**Search over strain along [0001] under uniaxial stress for a target Fermi velocity in ThBi (R-3m)**

Our aim was to locate the strain along [0001] under uniaxial stress at which ThBi (R-3m) has a Fermi velocity of 5.18 ×10⁵ m/s, allowing a deviation of 0.04 ×10⁵ m/s, and we did this through a series of LDA calculations in FLEUR. The geometries entering these calculations come from an earlier relaxation with PBEsol. The calculations could only be carried out at -2, -1, 0, +1 and +2 %, so the answer has to be read from these settings.

A first run at −2 % yielded 4.92 ×10⁵ m/s. Since the first result was too low and had come from a setting at the edge of the range, every remaining candidate lay on a single side of it. The search moved to −1 %, and this run gave 5.17 ×10⁵ m/s. This lies within the tolerance, so the search ended here after two runs.